The question is which of 11 crystals that contain boron has a density of 3.2 g/cm³, within 0.2 g/cm³. The density is calculated with PET-OMAD-S in UPET, one candidate at a time. For all candidates, the mean atomic mass is known beforehand, as shown below.

```
candidate	structure	mean atomic mass (u)
B2PN	P-4m2	16.7
ScBN2	Pna2_1	20.9
ScGaBN3	P3m1	27.9
RuB4	Pnnm	28.9
MoB2	P6/mmm	39.2
LuAg2B6	Cmmm	50.6
Ta2NbB6	R-3m	57.7
Al2BSb2As	P3m1	63.9
GaBSbN3	P3m1	40.7
InBPN	R3m	42.7
TiNbB4	P6/mmm	30.7
```

For crystals that contain boron, earlier calculations indicate that the density is mostly higher where the mean atomic mass is higher. The search made use of this.

The search begins with GaBSbN3, which gives 6.2 g/cm³. Too high a value calls for a lower mean atomic mass, so ScBN2, with 20.9 u, follows and gives 3.9 g/cm³. Since the value exceeds the target, the next candidate is B2PN, whose mean atomic mass is lower at 16.7 u. Its result is 3.2 g/cm³. Its result meets the target of 3.2 g/cm³ within the tolerance, which identifies it as the crystal sought.